This search uses PBEsol in VASP 6.6.1 to find the share of Pb replaced by Sn at which LaPb3 (Cu3Au type) reaches a shear modulus of 23.94 GPa within 0.40 GPa. The calculations can only be run at the following settings: 0, 33.3, 66.7 and 100 %.

Our first calculation is at 100 %. The result is 32.80 GPa. With the starting setting at one extreme and its result too high, the remaining options all lay in one direction. Following that direction, 33.3 % was run next and gave 26.33 GPa. A linear estimate from the last two runs puts the target at roughly 9 %. The nearest setting available is 0 %, and the run there yields 23.99 GPa. The value is within the tolerance, which completes the search after three runs.